At what pressure does the lattice parameter a of La4N2O3 (P-6m2) reach 7.260 Å, to within 0.005 Å? We answer this with calculations using PBE in SIESTA 5.4.2. The choice is restricted to 0, 1.5, 3 and 4.5 GPa, since these are the only settings at which a run can be made.

The search opens with a run at 0 GPa, which gives 7.331 Å. So far the value is too high. Physics gives a clear hint here: pressure usually shortens the lattice parameters. Following that hint, we move to 3 GPa and obtain 7.263 Å. This is within the tolerance, and the search ends here after two runs.